We look for the biaxial strain in the (001) plane that brings the in-plane stress of HfTi4C2N3 (Imm2) to 5.6 GPa, with a tolerance of 1.0 GPa, using PBE calculations in VASP. Calculations can only be run at the following settings: -2, -1, +1 and +2 %.

The first calculation is made at +2 % and gives 10.9 GPa. Our value is too high. It is known that more stretching needs more tensile stress, so the search continues with +1 %. This gives 5.6 GPa. The target of 5.6 GPa is met within the tolerance, and the search ends here.